Searching among crystals of space group Cmmm for a given longitudinal speed of sound

Which of 11 crystals of space group Cmmm has a longitudinal speed of sound of 3.6 km/s, within 0.2 km/s? We calculate the longitudinal speed of sound for one candidate at a time, using PET-OMat-S in UPET.

Earlier calculations give the mean nearest-neighbour distance of each candidate. The table below lists these values.

```json
[
  {"candidate": "SiTeO4", "mean nearest-neighbour distance (Å)": 1.879},
  {"candidate": "Al6CuPt3Ir2", "mean nearest-neighbour distance (Å)": 2.645},
  {"candidate": "TiNbMo2", "mean nearest-neighbour distance (Å)": 2.715},
  {"candidate": "Ti2AlGa", "mean nearest-neighbour distance (Å)": 2.810},
  {"candidate": "LiY2MgNi", "mean nearest-neighbour distance (Å)": 2.795},
  {"candidate": "TiNbMn2O8", "mean nearest-neighbour distance (Å)": 1.957},
  {"candidate": "ScTaIn2", "mean nearest-neighbour distance (Å)": 3.042},
  {"candidate": "ZnAg3", "mean nearest-neighbour distance (Å)": 2.878},
  {"candidate": "Co2PdPt", "mean nearest-neighbour distance (Å)": 2.655},
  {"candidate": "LaIn2Ni", "mean nearest-neighbour distance (Å)": 2.779},
  {"candidate": "ZrTiNb2B8", "mean nearest-neighbour distance (Å)": 1.999}
]
```

A trend from earlier results guides the choice. Among crystals of space group Cmmm, those whose mean nearest-neighbour distance is larger mostly have a longitudinal speed of sound that is lower.

The first candidate is Al6CuPt3Ir2, which gives 4.7 km/s. Too high. To bring the value down, we move to a larger mean nearest-neighbour distance. The next candidate is ZnAg3 with 2.878 Å, and it gives 3.5 km/s. That value is near enough to the target, and we stop here with this crystal.